Calculations with VASP, using PBEsol, are performed candidate by candidate in order to find which of 11 crystals of three elements has a Debye temperature of 578 K, within 20 K. For each candidate, the mean atomic mass is available beforehand, as shown below.

```
candidate,mean atomic mass (u)
InAuSb (P4/nmm),144.5
YbNiSb (half-Heusler),117.8
Tl2CdTe4 (I-4),147.4
LuNi2Ge2 (I4/mmm),87.5
AlIn3P4 (P3m1),61.9
LiAlAu2 (Heusler),107.0
NbAlO4 (P2/c),30.6
AlIn2Sb3 (Imm2),103.7
Y2GaN3 (I4/mmm),48.3
ZrSi4C5 (I-4),26.4
AlCuAg (Imm2),66.1
```

Earlier results for crystals of three elements show that those with a higher mean atomic mass mostly have a lower Debye temperature, and this guides the choice of candidate. We begin with LuNi2Ge2, which gives 300 K. The next candidate, NbAlO4, has a lower mean atomic mass, namely 30.6 u, since the last result was too low. Its value is 657 K. A straight line through the last two results puts the target at a mean atomic mass of about 43.2 u. Of the remaining candidates, Y2GaN3 comes nearest (48.3 u), and it gives 584 K. This crystal therefore meets the requirement, and the search is complete.